Adjusting strain along [110] under uniaxial stress to reach a target band gap in C (diamond)

Target: a band gap of 4.162 eV for C (diamond), within 0.010 eV. Setting varied: strain along [110] under uniaxial stress. Method: LDA in PySCF 2.15.1. Before these calculations, all structures had been relaxed with r2SCAN. Keep in mind that the calculations are available at -2.4, -1.6, -0.8 and 0 % and at no other settings.

A first calculation at 0 % returns 4.245 eV. Starting from an extreme setting, the first result was too high. Settings on that side are exhausted by definition, so we move inward to -1.6 %. The result there is 4.124 eV.

From a linear estimate through the last two points, the target should be reached at roughly -1.10 %. Running at the nearest setting, -0.8 %, gives 4.187 eV. This search finds no acceptable setting. The results for the adjacent settings -1.6 % and -0.8 % lie on either side of 4.162 eV, and both fall outside the tolerance. -0.8 % is closer, with 4.187 eV. By linear interpolation, the target corresponds to roughly -1.12 %.